Our task concerns Ga3AlN4 (P3m1). We look for the biaxial strain in the (0001) plane at which its minimum direct gap is 2.22 eV, within 0.02 eV. The calculations use PBEsol and run in the unnamed code. Keep in mind that only a few settings are available. They are 0, +1, +2 and +3 %.

Let us start with 0 %. The result is 2.28 eV.
The first run sat at one end of the range of settings, and its result came out too high. That leaves settings on one side only. The next run, at +2 %, gives 2.09 eV.
From the last two runs, a linear estimate gives about +0.6 %. The nearest available setting is +1 %. It yields 2.23 eV.
This is within the tolerance. So the search stops here.

The next table repeats each run from the steps above. The rows follow the order of the runs.

```json
[
  {"strain (%)": 0, "minimum direct gap (eV)": 2.28},
  {"strain (%)": 2, "minimum direct gap (eV)": 2.09},
  {"strain (%)": 1, "minimum direct gap (eV)": 2.23}
]
```